The question here is at which pressure the effective hole mass of ZnSn3O4 (P4mm) reaches 1.384 mₑ, within 0.020 mₑ, and we answer it with rVV10 calculations in the unnamed code. The calculations can only be carried out at 0, 1.5, 3, 4.5 and 6 GPa, so the answer has to come from among these settings.

Starting from 1.5 GPa, the result is 0.987 mₑ. This is too low, and a single run does not tell us which way to go, so a second run is made at 3 GPa. It gives 1.035 mₑ. The direction is right but the step was too small. Going further to 6 GPa gives 1.378 mₑ. That is close enough to the target of 1.384 mₑ, and no further runs are needed.